## Among crystals of space group R-3m that contain selenium, one crystal with the wanted mean nearest-neighbour distance

Calculations with PBE in VASP 6.6.1 are made for one candidate after another, to find which of 12 crystals of space group R-3m that contain selenium has a mean nearest-neighbour distance of 2.75 Å within 0.04 Å. The following table lists the mean atomic mass of each candidate, which is already known.

| candidate | mean atomic mass (u) |
|---|---|
| CaTi4Se8 | 66.41 |
| Sn2Pb3Se3S2 | 116.01 |
| Cd4Te3Se | 113.93 |
| ZnPbSe2 | 107.63 |
| K2CdSe2O6 | 40.41 |
| SnPb4Se5 | 134.24 |
| MnCdSe2 | 81.32 |
| Cs2CdSe2O6 | 57.47 |
| Sn4Te3Se | 117.08 |
| Ge7Se5S2 | 69.10 |
| HgPbSe2 | 141.43 |
| CdPbSe2 | 119.39 |

Earlier results for crystals of space group R-3m that contain selenium show that those with a higher mean atomic mass mostly have a larger mean nearest-neighbour distance. This guides the choice of candidates.

First, SnPb4Se5 is calculated, giving 3.09 Å.

This is too high, so a crystal with a lower mean atomic mass is taken next: ZnPbSe2, whose mean atomic mass is 107.63 u. It gives 2.82 Å.

The result exceeds the target, so the search turns to a lower mean atomic mass. With MnCdSe2, whose mean atomic mass is 81.32 u, the value is 2.76 Å.

This crystal is the one sought, and the search ends here.